**Screening films with (0001) faces that contain gold by surface energy**

The aim is to find, among 8 films with (0001) faces that contain gold, a crystal whose surface energy is 1.19 J/m² within 0.02 J/m². We use EAM in LAMMPS and calculate one candidate at a time.

Earlier calculations give the mean nearest-neighbour distance for every candidate, as listed here.

| candidate | crystal structure | film | mean nearest-neighbour distance (Å) |
|---|---|---|---|
| AgAu2(0001) | CdI2 type | 14.1 Å | 2.8407 |
| Ag2Au7(0001) | P-31m | 14.2 Å | 2.8183 |
| Ag3Au(0001) | P6_3/mmc | 4.7 Å | 2.7599 |
| CuAu2(0001) | P-3m1 | 19.9 Å | 2.6381 |
| Cu9Au2Pt(0001) | P-3m1 | 12.8 Å | 2.5819 |
| Ag2Au(0001) | CdI2 type | 21.7 Å | 2.8587 |
| Au(0001) | hcp | 12.2 Å | 2.8186 |
| Ag3Au2(0001) | R-3m | 11.8 Å | 2.8508 |

Among films with (0001) faces that contain gold, a larger mean nearest-neighbour distance has in earlier results mostly gone with a lower surface energy, and we use this to pick the next candidate.

We start with Au(0001), which gives 0.78 J/m². That falls short. A crystal with a smaller mean nearest-neighbour distance is next, namely CuAu2(0001) at 2.6381 Å, giving 1.19 J/m². This is the crystal we were after, which ends the search after two runs.